Searching crystals that contain potassium for a target band gap

The aim is to find, among 10 crystals that contain potassium, a crystal whose band gap comes to 3.241 eV within 0.080 eV. The band gap of one candidate at a time is calculated with r2SCAN in VASP. Structural relaxation was done in a separate, earlier step with PBE, and the values here were computed on the resulting structures.

Before any calculation of the target property, the mean atomic mass of every candidate was already available, as listed below.

```
candidate    structure  mean atomic mass (u)
K3NbO8           I-42m                    28
K2LaLuS4          C2/m                    65
K2PdCl6          Fm-3m                    44
K4Si7Sn5P12         Pm                    47
KLaTi2O6          Pmm2                    37
K2PtF6           P-3m1                    43
KNaTaNbO6         Pmm2                    43
KYPt2Bi2          Pmm2                   156
KCl          CsCl type                    37
K4HgP2            R-3m                    60
```

Since earlier results for crystals that contain potassium show that those with a higher mean atomic mass mostly have a smaller band gap, the mean atomic mass served as a guide in choosing the next candidate.

The search starts with K4HgP2, whose band gap comes out at 1.228 eV. The value falls short, so KLaTi2O6 is calculated next, as its mean atomic mass of 37 u is lower. This gives 2.495 eV. Since the value lies below the target, the search moves to a lower mean atomic mass and takes K3NbO8 (28 u), which yields 3.266 eV. The search ends with K3NbO8, whose value of 3.266 eV meets the target after three runs in total.